At which biaxial strain in the (001) plane does Na2GeO3 (Cmc2_1) have a strain normal to the plane of 3.246 %, within 0.300 %? The calculations below, done with PET-OMat-S in UPET, answer this. The setup allows runs at -3, -1.5, +1.5 and +3 % and at no other settings.

Starting at −1.5 % gives 1.527 %. The value so far is too low. Since a crystal that is stretched in a plane usually gets thinner across it, the next run was −3 %, which gave 3.346 %. That is close enough to 3.246 %, so no further runs are needed.